At which strain along [0001] under uniaxial stress does the volume per atom of ZrSiC2 (P6_3mc) come to 12.946 Å³, within 0.005 Å³? Calculations with PET-OMAD-S+D3(BJ) in UPET answer this. Calculations can be carried out for -1, -0.5, 0, +0.5 and +1 % only, and at no other setting.

The first run, at +1 %, gives 13.002 Å³. The current value is too high. Since stretching a crystal usually gives it more volume, the next run uses +0.5 %. It gives 12.979 Å³.

By a linear estimate, the target lies at about -0.22 %. Running at the nearest available setting, 0 %, gives 12.945 Å³. The result meets the target of 12.946 Å³ within tolerance. The search ends after three runs.